At what strain along [11-20] under uniaxial stress does the volume per atom of ZnHgS2 (P3m1) come to 22.054 Å³, within 0.002 Å³? This is settled by calculations with PBEsol in SIESTA 5.4.2. Runs could be performed at -3, -1.5, 0, +1.5 and +3 % and at no other settings.

The initial run at +3 % yields 22.061 Å³.

The result is too high, and because stretching a crystal usually gives it more volume, the search moves to +1.5 %, where the value is 22.055 Å³. The result meets the target of 22.054 Å³ within the tolerance, so the search stops here.